The question was which of 10 crystals of three elements had a bulk modulus of 45.7 GPa, within 7.0 GPa. The bulk modulus was calculated for one candidate at a time with PET-OMat-S in UPET 0.3.1. Values of volume per atom from earlier calculations were available for all candidates and are given below.

| candidate | structure | volume per atom (Å³) |
|---|---|---|
| Li2NdSm | Heusler | 27.55 |
| HfTiSi4 | F222 | 15.27 |
| TiAl4Ni | Amm2 | 14.70 |
| ScHf2V | Pmm2 | 20.63 |
| InAg2Au | P4/mmm | 18.96 |
| GeSn3C2 | P3m1 | 20.28 |
| KAsS2 | R-3m | 23.52 |
| GaBN2 | P3m1 | 8.81 |
| TiNbSi4 | Amm2 | 14.72 |
| YAl4N5 | R-3m | 9.64 |

Earlier results for crystals of three elements showed that those with a larger volume per atom mostly had a lower bulk modulus, and this guided the choice of candidates.

The search began with TiAl4Ni, which gave 111.4 GPa. Too high. The search moved to a larger volume per atom and chose ScHf2V, at 20.63 Å³, which gave 78.0 GPa. From the last two results, a straight line gave a volume per atom of about 26.36 Å³ for the target. Li2NdSm, at 27.55 Å³, was the nearest remaining crystal and gave 26.1 GPa. Drawing a straight line through the previous two results pointed to a volume per atom of about 24.94 Å³. Among those left, KAsS2 (23.52 Å³) was closest. Its result was 46.0 GPa. With this result the crystal sought was found, and no further candidates were calculated.